Calculations with PBEsol in GPAW are used to find a strain along [11-20] under uniaxial stress for Te (P3_221). At that setting, the volume per atom should equal 31.60 Å³ within 0.02 Å³. Runs are possible at -1.6, -0.8, 0, +0.8 and +1.6 %, and at no other setting.

The search starts at 0 %, which gives 31.72 Å³. The current value is too high. We recall that stretching a crystal usually gives it more volume. This points to -1.6 % as the next setting, and the calculation gives 31.46 Å³.

Drawing a straight line through the last two points, we expect the target near -0.74 %. The run at -0.8 %, the nearest setting, gives 31.59 Å³. This lies within the tolerance of the target, so the search ends.